Goal: find, among 11 crystals that contain oxygen, a crystal whose volume per atom is 10.87 Å³ give or take 0.30 Å³. Method: PET-OMat-S, code: UPET, one crystal per run.

We have the mean atomic mass for all candidates in hand. Here it is.

```
candidate           mean atomic mass (u)
LiCo3O6 (C2/m)                     27.97
Na2HfCoO4 (C2/m)                   43.42
MgV2O4 (Imma)                      27.17
PbZrO3 (I4/m)                      69.28
HfAg2PbO4 (P-6m2)                  83.18
Al2SnPbO6 (Fm-3m)                  47.59
TaFeO4 (C2/m)                      50.13
CdSnO3 (R-3)                       55.82
SrYCoO4 (Cmcm)                     42.78
BaFe2SnO6 (P4/mmm)                 46.37
KHf2BiO6 (Pmm2)                    70.11
```

Among crystals that contain oxygen, a higher mean atomic mass mostly goes with a larger volume per atom, according to earlier results. This tells us where to look first. We begin with PbZrO3 and obtain 18.15 Å³. Above target, so we go to MgV2O4, whose mean atomic mass is lower at 27.17 u. Result: 11.16 Å³. That meets the target of 10.87 Å³ within the tolerance, and the search stops here.